## Finding a crystal with a given volume per atom among crystals of four elements

Target volume per atom 19.3 Å³, tolerance 0.5 Å³, among 12 crystals of four elements. Calculations one candidate at a time, PBE+U in VASP 6.6.1. Listed below, the mean atomic mass of every candidate, known beforehand.

```
candidate	structure	mean atomic mass (u)
Ba3NbMnO7	Aea2	55.99
Ba5Co2SbO10	P1	60.35
Ba2Y2Mn4O11	Cmmm	44.64
Na2CrI6O18	P-1	42.49
LiEuPdSi2	P4/nmm	64.30
TiMnAgO4	Pnma	39.24
MnCrSb2O6	R3	44.64
LiMnCoF6	P321	26.09
SrNi3Pb4O12	R3	64.22
Sr8CaEuSi6	I4/m	66.34
SrEuMg5Si3	P4mm	44.54
PrCrTeO6	P-31c	46.28
```

The choice of candidate relies on earlier results for crystals of four elements, in which a higher mean atomic mass mostly came with a larger volume per atom. The first candidate, Ba2Y2Mn4O11, gives 12.8 Å³. Since the value is below the target, Ba5Co2SbO10 follows, with its higher mean atomic mass of 60.35 u. It gives 17.2 Å³. Being below the target, this result points to a crystal with a higher mean atomic mass. LiEuPdSi2, whose mean atomic mass is 64.30 u, gives 19.4 Å³. This crystal is the one sought. Search complete.